For Co3SnC (Pm-3m), the question is which biaxial strain in the (001) plane gives a net spin moment per atom of 0.413 μB within 0.004 μB. Each run is a PBE calculation in GPAW. The entries for this crystal cover -2.4, -1.2, 0, +1.2 and +2.4 % and no other settings.

A first calculation at 0 % yields 0.385 μB. This is too low, and one run does not show which way to go, so a second run is made at -1.2 %. It gives 0.357 μB. The last two results, joined by a straight line, point to about +1.2 %. At +1.2 %, the nearest setting, the result is 0.400 μB. A straight line through the last two runs reaches the target at about +1.9 %. The nearest available setting, +2.4 %, gives 0.410 μB. The result meets the target of 0.413 μB within the tolerance. The search is complete.